# Step by step: reaching a chosen lattice parameter c in SrFe2As2 (I4/mmm) by changing the pressure

Using r2SCAN in VASP 6.6.1, we calculate the lattice parameter c of SrFe2As2 (I4/mmm) at several settings of the pressure, looking for the one that gives 11.24 Å within 0.05 Å. Runs are available at 0, 2.5, 5 and 10 GPa and at no other settings.

The first run, at 10 GPa, gives 10.48 Å. The result is too low, and pressure usually shortens the lattice parameters. Following that, we choose 2.5 GPa for the next run and obtain 11.40 Å. Since 2.5 GPa and 10 GPa bracket the target, the next run goes in between, at 5 GPa. The result is 11.14 Å. None of the available settings gives a result within the tolerance. The target of 11.24 Å falls between the results for 2.5 GPa and 5 GPa, which are neighbours. The closest is 5 GPa, with 11.14 Å. Linear interpolation between the two results suggests the target would be met at about 4.0 GPa.